Finding the wanted ionisation energy among films with (100) faces

The question is which of 12 films with (100) faces has an ionisation energy of 3.996 eV, within 0.090 eV. I calculate the ionisation energy with PBE in VASP, one candidate at a time. From earlier calculations, the candidates have the following values of band gap.

```
candidate        crystal structure                    film  band gap (eV)
SiGe(100)                     Pmma         7.9 Å, H-capped            1.3
Ge3Sn(100)                  Pmn2_1         4.2 Å, H-capped            2.5
ScAlO3(100)                   C2/m                  10.6 Å            2.9
TaVO5(100)                  Pmn2_1                   7.5 Å            2.0
MgZn3Cd2O6(100)                 C2                   5.1 Å            1.3
Al3SbAs2(100)                I-4m2                   4.2 Å            1.4
In4SeS5(100)                    C2                   4.9 Å            0.8
GaIn2As2P(100)               I-4m2                   4.2 Å            1.3
AlGa3InP5(100)                   –  9 Å, In at the surface            1.3
YCrO3(100)                    Pnma                   5.6 Å            0.6
HfSnO4(100)                   C2/m                   5.3 Å            1.5
In5AsP4(100)                  Imm2                   4.2 Å            1.8
```

The choice follows a trend from earlier results for films with (100) faces: a larger band gap mostly comes with a higher ionisation energy.

First comes GaIn2As2P(100). Its ionisation energy is 5.127 eV.

Since the result lies above the target, I pick YCrO3(100), whose band gap is smaller at 0.6 eV. It gives 3.956 eV.

That is within the tolerance, so this is the crystal the search was for.